Here we search for a change in volume per atom of 0.73 %, within 0.03 %, among 9 zirconium-doped crystals that contain cobalt. Candidates are calculated one at a time with PBEsol in VASP 6.6.1.

The following table shows the distance to the site's neighbours for all candidates, known from earlier calculations.

```
candidate	crystal structure	defect	mean distance to neighbours (Å)
TiCo2	cubic Laves	Zr-doped, cell of 24 atoms	2.801
NbCo3	Cu3Au type	Zr-doped, cell of 32 atoms	2.577
Y2CoAgBi2	R3m	Zr-doped, cell of 24 atoms	2.332
TaCo3	Cu3Au type	Zr-doped, cell of 32 atoms	2.578
TaNbCo6	Fm-3m	Zr-doped, cell of 32 atoms	2.576
TiAlCoAg	P4mm	Zr-doped, −3.6% biaxial strain in the (001) plane, cell of 32 atoms	2.813
NbCo4Mo	F-43m	Zr-doped, cell of 24 atoms	2.804
NbCoPb	half-Heusler	Zr-doped, cell of 24 atoms	2.650
TiCo	CsCl type	Zr-doped, cell of 32 atoms	2.633
```

For zirconium-doped crystals that contain cobalt, a larger distance to the site's neighbours mostly goes with a larger change in volume per atom, according to earlier results. This helps us decide which candidate to try.

1. For Zr-doped TiCo, our first candidate, the calculation gives 1.43 %.
2. Since we are above the target, we move to a smaller distance to the site's neighbours and try Zr-doped NbCo3, with a distance to the site's neighbours of 2.577 Å. This gives 0.80 %.
3. The last two results, joined by a straight line, point to a distance to the site's neighbours of about 2.571 Å. Among those left, Zr-doped TaNbCo6 is closest at 2.576 Å. It gives 0.75 %.

This is within the tolerance, so this crystal is the one we were looking for.